## Screening films with (10-10) faces for a wanted value of the surface energy

This experiment searches 12 films with (10-10) faces for a surface energy of 2.7 J/m², allowing 0.1 J/m² either way. Each candidate is calculated separately with PET-MAD-S 1.6, using UPET 0.3.1. The table below summarises the mean nearest-neighbour distance for each candidate, taken from earlier calculations.

\begin{tabular}{lrrr}
\hline
candidate & crystal structure & film & mean nearest-neighbour distance (Å) \\
\hline
Mg2Pb(10-10) & CdI2 type & 5.9 Å & 2.9381 \\
Al(10-10) & hcp & 4.9 Å & 2.7230 \\
CuPtSn2(10-10) & P-3m1 & 3.5 Å & 2.6155 \\
ThNa2F6(10-10) & P-62m & 15.6 Å & 2.2494 \\
Ta2V3Si(10-10) & P6\_3/mmc & 8.6 Å & 2.5068 \\
LiCu2Sn(10-10) & P6\_3/mmc & 7.3 Å & 2.4706 \\
YSc2N3(10-10) & P-3m1 & 8.5 Å & 2.0993 \\
AlAg(10-10) & R-3m & 5.1 Å & 2.6313 \\
NbC(10-10) & NiAs type & 5.4 Å & 2.1577 \\
Sc2VN3(10-10) & P-3m1 & 5.3 Å & 1.9851 \\
Hg2SeS(10-10) & P6\_3mc & 7.5 Å & 2.5167 \\
CuPt(10-10) & R-3m & 6.3 Å & 2.5464 \\
\hline
\end{tabular}

Earlier results for films with (10-10) faces show that those with a larger mean nearest-neighbour distance mostly have a lower surface energy. This guides the choice of the next candidate.

1. Candidate 1 is CuPtSn2(10-10), giving 0.9 J/m².
2. Since the value is too low, the next crystal should have a smaller mean nearest-neighbour distance. The choice is NbC(10-10), at 2.1577 Å, and it yields 2.7 J/m².

The result matches the target of 2.7 J/m² within the tolerance, and this crystal is the one sought. The search ends after two runs.